Matching a set band gap within crystals that contain sulfur

Using PBE0@PBE in GPAW, the band gap is calculated candidate by candidate until one of the 16 crystals that contain sulfur comes within 0.10 eV of 1.61 eV. All structures were first relaxed with PBEsol, and these relaxed structures were used here. The mean atomic mass is already known for every candidate and is listed below.

```
candidate       structure  mean atomic mass (u)
NaS              P6_3/mmc                 27.52
GeSnS2             Cmc2_1                 63.86
ZnCd2S3             I-4m2                 64.40
BeS           zinc blende                 20.54
Na5InSe2S2           P2_1                 45.18
MgZn2SeS2            P3m1                 49.69
Li4SO               P-43m                 12.64
Au2GeS3                Cc                 93.79
Na4SeS             P4/mmm                 33.83
MgZn3S4                Pm                 43.59
Zn3CdTe2S2           Cmm2                 78.48
Rb8GeSnS8           F-43m                 62.86
Zn2CdS3            Cmc2_1                 56.56
Rb2S         antifluorite                 67.67
Li3AlGa2S5O            Cm                 30.30
Mg2TeS                R3m                 52.07
```

The choice of candidates follows a pattern seen in earlier results for crystals that contain sulfur: a higher mean atomic mass mostly comes with a smaller band gap.

The first candidate is NaS, and its band gap comes out as 3.08 eV. That is too high, so a crystal with a higher mean atomic mass comes next: GeSnS2, with 63.86 u. It gives 1.63 eV. The search ends here, since this crystal meets the target of 1.61 eV.